Using Quantum ESPRESSO 7.5 with PBE, I searched for the pressure at which the volume per atom of La2CoNi (R3m) comes to 23.5 Å³, within 0.2 Å³. The settings we could run are 0, 2, 4 and 6 GPa. Nothing in between was computed.

At 0 GPa the result is 25.9 Å³. Pressure lowers the volume per atom. Given that the value is too high, 2 GPa is the sensible next setting, and it gives 24.6 Å³. A linear estimate gives about 3.7 GPa. The closest available setting is 4 GPa, with 23.4 Å³. This one is inside the tolerance, and the search ends with three runs.